Reaching a chosen band gap in Zn4Si2GeSnN8 (P1) by adjusting the strain along [100] under uniaxial stress

We determine the strain along [100] under uniaxial stress at which the band gap of Zn4Si2GeSnN8 (P1) reaches 1.95 eV within 0.01 eV, using PBE calculations in VASP. We considered exclusively the values -3, -2, -1 and 0 %.

The first run, at 0 %, gives 1.78 eV.

Here the first setting, taken from one end of the range, gave too low a result. Consequently, the search moves to -2 %, which gives 1.90 eV.

The linear estimate from the last two runs is about -2.8 %. At -3 %, nearest to it, the result is 1.95 eV.

Agreement with the target of 1.95 eV is within the tolerance, which concludes the search after three runs.